### Screening of films with (110) faces for a target ionisation energy

We searched 11 films with (110) faces for a crystal whose ionisation energy equals 7.18 eV to within 0.07 eV, calculating one candidate at a time with r2SCAN in GPAW 26.7.0. Prior to these calculations, the structures were relaxed with PBEsol.

For each candidate, the band gap was already available from earlier calculations and is listed here.

| candidate | crystal structure | film | band gap (eV) |
|---|---|---|---|
| LiAlH4(110) | P-43m | 14.2 Å | 4.0 |
| Ti3Sn3Se2S10(110) | – | 8 Å, Se at the surface | 0.8 |
| GaAs(110) | zinc blende | 4.0 Å | 1.9 |
| InCuSe2(110) | I-42d | 10.2 Å | 0.8 |
| In2Tl3I5(110) | – | 15 Å, In at the surface | 1.2 |
| K2AgF3(110) | – | 11 Å, Ag at the surface | 2.5 |
| CsCl(110) | CsCl type | 11.5 Å | 5.3 |
| GeSe2(110) | I-42d | 14.3 Å | 1.6 |
| Hf3Sn3Te2S10(110) | – | 8 Å, Te at the surface | 0.5 |
| GeSn(110) | zinc blende | 8.6 Å, H-capped | 1.0 |
| YScN2(110) | P4/mmm | 11.7 Å | 0.4 |

Candidates were selected using the trend found earlier for films with (110) faces: a larger band gap mostly came with a higher ionisation energy.

For Ti3Sn3Se2S10(110), the first crystal calculated, the result was 6.29 eV. As the last result was too low, the search moved to a larger band gap and took GaAs(110) (1.9 eV), giving 5.49 eV. The result of GaAs(110) did not follow the expected trend and moved away from the target. This indicated that the band gap did not account for everything, and the search proceeded. The next candidate, LiAlH4(110), was chosen for its larger band gap of 4.0 eV, because the previous value was too low. It gave 7.14 eV. This value agreed with the target of 7.18 eV within the tolerance, and the crystal was taken as the one sought.